The question addressed is which of 11 films that contain phosphorus reaches an electron affinity of 4.991 eV, within 0.050 eV. The electron affinity is obtained candidate by candidate from PBEsol calculations in Quantum ESPRESSO. Values of the band gap from earlier calculations are listed below for all candidates.

```
candidate,crystal structure,film,band gap (eV)
ZnPbPF(100),P4/nmm,7.9 Å,1.2
Al2In3P5(11-20),R3m,6.1 Å,0.5
CdGeAsP(11-20),R3m,4.1 Å,1.1
GaP(110),zinc blende,21.1 Å,1.0
Ga5P4N(100),Imm2,7.4 Å,1.4
CaIn2P2(11-20),P6_3/mmc,8.0 Å,0.3
Be3Si3AsP5(11-20),–,"11 Å, As at the surface",0.2
Al2AsP(110),–,"8 Å, P at the surface",1.1
Ga2AsP(110),–,"8 Å, As at the surface",0.9
Ga3As2P(100),Imm2,7.9 Å,1.0
Ga5As4P(100),Imm2,6.0 Å,0.2
```

Among films that contain phosphorus, a larger band gap has in earlier results mostly gone with a smaller electron affinity, and the selection is guided accordingly.

Starting with Al2AsP(110), one obtains an electron affinity of 4.420 eV. As the result falls short of the target, the next candidate should have a smaller band gap. Al2In3P5(11-20), at 0.5 eV, is chosen and yields 4.885 eV. A linear estimate from the two latest results gives a band gap of approximately 0.4 eV. Of the candidates not yet calculated, CaIn2P2(11-20) lies nearest at 0.3 eV, and it yields 3.621 eV. With CaIn2P2(11-20), the result moves in the opposite direction to that suggested by the rule of thumb. The band gap is clearly not all that counts, and the search continues with the remaining candidates. Since the result is too low, the search moves to a smaller band gap. The candidate Be3Si3AsP5(11-20), whose band gap is 0.2 eV, gives 5.023 eV. This crystal therefore meets the target of 4.991 eV, and the search concludes after four runs.